Screening crystals of space group C2/m that contain oxygen for a chosen band gap

Among 10 crystals of space group C2/m that contain oxygen, we seek one whose band gap is 4.714 eV, to within 0.200 eV. Each candidate is calculated in turn with PBEsol, using Quantum ESPRESSO. The table below lists the formation energy of the candidates, as obtained in earlier calculations.

```
candidate,formation energy (eV/atom)
Li5SbO5,-1.9245
BaMoAs2O8,-1.7278
La2YAu3O6,-2.2072
La2Si2O7,-3.2505
LaYSi2O7,-3.2925
TaNO,-1.9957
Li5TaO5,-2.3997
Li3NbCo2O6,-1.8106
Mg2P2O7,-2.6303
ScInSi2O7,-2.7859
```

For crystals of space group C2/m that contain oxygen, earlier results indicate that the band gap is mostly smaller where the formation energy is higher. The choice of candidate is guided accordingly.

The first candidate is BaMoAs2O8. Its band gap comes out as 0.000 eV.

Since the value is too low, the next candidate should have a lower formation energy. We choose La2Si2O7 (-3.2505 eV/atom), which gives 4.592 eV.

This meets the requirement, and the search is complete after two runs.